Target volume per atom in crystals of space group Pmm2: candidate search

16 crystals of space group Pmm2 are candidates. Goal: volume per atom 17.3 Å³ within 0.8 Å³. The volume per atom of each is computed in turn with PET-OMat-S in UPET 0.3.1. For each candidate the mean atomic mass is known in advance:

```
candidate     mean atomic mass (u)
MnCoNiPt                        92
Cd2Hg2Te2SeS                   124
LaYRh2As2                       97
Ga5InSb5N                       91
Ta3SbO10                        59
Ag3AuPb3Sb                     158
Ti2Ni3PdSi2                     54
Co6NiPd                         65
Zn3CdTeSe3                      84
ZrTi3Si4                        43
Mn2Fe3Co3                       57
TiTaV2Si4                       55
AlGaIn2Sb3As                    96
Ga6Sb5P                         88
MnZn2NiTe4                      94
Zr5Ta3Si8                       76
```

The choice relies on earlier results for crystals of space group Pmm2: where the mean atomic mass is higher, the volume per atom is mostly larger. First candidate: Mn2Fe3Co3. Its volume per atom is 10.3 Å³. Below target. Zn3CdTeSe3, whose mean atomic mass is higher at 84 u, gives 26.6 Å³. The last two results, joined by a straight line, place the target near a mean atomic mass of 69 u. Co6NiPd, with 65 u, is closest of those left. Result: 11.5 Å³. By a linear estimate from the last two results, the target lies at about 72 u in mean atomic mass. Next is Zr5Ta3Si8 (76 u): 17.5 Å³. This crystal is the one sought. Search complete.